Using VASP 6.6.1 with PBE, maximum zone-centre phonon frequency without LO shift is calculated candidate by candidate to find which of 13 crystals of space group P4mm reaches 617 cm⁻¹ within 20 cm⁻¹. From earlier calculations, the bulk modulus of every candidate is already known and is given in the following table.

\begin{tabular}{lr}
\hline
candidate & bulk modulus (GPa) \\
\hline
TiAlIrRu & 219.60 \\
WMoSi2Ge2 & 187.50 \\
ZnAl3FeNi3 & 161.33 \\
Hf3TiCN3 & 253.86 \\
CsRbICl & 8.55 \\
BaCa2AsP & 27.85 \\
Rb2Na2PBr & 14.39 \\
MnAlCoCu & 141.46 \\
Ti2ZnPd & 131.52 \\
SrHfSb2Te2 & 52.46 \\
Hf3TiC2N2 & 247.29 \\
KNaHI & 11.81 \\
CoPdSiGe & 153.39 \\
\hline
\end{tabular}

Among crystals of space group P4mm, a higher bulk modulus has mostly gone with a higher maximum zone-centre phonon frequency without LO shift in earlier results. The choice of candidates follows this trend.

The first candidate, SrHfSb2Te2, gives a maximum zone-centre phonon frequency without LO shift of 140 cm⁻¹. A higher bulk modulus is needed, and Hf3TiCN3 (253.86 GPa) is calculated next, returning 603 cm⁻¹. The result matches the target of 617 cm⁻¹, so this crystal is the one sought.